## Screening crystals of space group Cc by band gap

Among 11 crystals of space group Cc, we look for one with a band gap of 2.29 eV, to within 0.08 eV. Candidates are calculated one after another with PBE in CP2K. The following table lists the volume per atom of each candidate, known from earlier calculations.

```
candidate,volume per atom (Å³)
AlCuSeS,20.49
AlAgSeS,23.44
AlAuSeS,23.88
Hf2SiN4,11.74
Au2SiS3,26.84
Au2PbS3,35.04
Ga2PbO4,15.96
Ga2SeS2,23.83
ZnSnAsP,25.02
Al2GaSb3,30.30
HfAu2S3,27.71
```

Earlier results for crystals of space group Cc show that those with a larger volume per atom mostly have a smaller band gap. This guides the choice of the next candidate.

We start with Au2SiS3. The result is 1.41 eV.

Since the value is below the target, we move to a smaller volume per atom and take AlCuSeS, whose volume per atom is 20.49 Å³. The result is 1.10 eV.

For AlCuSeS, the value moved away from the target. This shows that the volume per atom is not the only factor. We continue. To raise the result, Hf2SiN4 is taken next, with a smaller volume per atom of 11.74 Å³. It gives 2.33 eV.

This crystal meets the target 2.29 eV within the tolerance, so it is the one sought. The search ends after three runs.